Calculations with MACE-MPA-0 in MACE, done one candidate at a time, were used to find which of 16 crystals with the zinc-blende structure has a Debye temperature of 175 K, within 10 K. The table lists the volume per atom for each candidate, from previous calculations.

```
candidate  volume per atom (Å³)
CuBr                       23.7
SrO                        22.7
GaSb                       29.8
SnC                        16.1
CdSe                       30.3
SiC                        10.6
ZnS                        20.2
ZrC                        16.3
ZnO                        12.4
InBi                       39.2
MgSe                       27.1
GaP                        20.9
ZnSe                       23.7
ZnTe                       29.9
HgSe                       31.1
HgTe                       37.1
```

Previous results for crystals with the zinc-blende structure say that a larger volume per atom mostly means a lower Debye temperature, at least within this group. The search relies on that.

Starting with ZnTe, the Debye temperature comes out as 210 K. Since the value is too high, a larger volume per atom is needed. HgSe, with 31.1 Å³, gives 142 K. That is below target. Next is CdSe, with a smaller volume per atom of 30.3 Å³. Result: 166 K. This crystal meets the target within the tolerance. Total: three runs.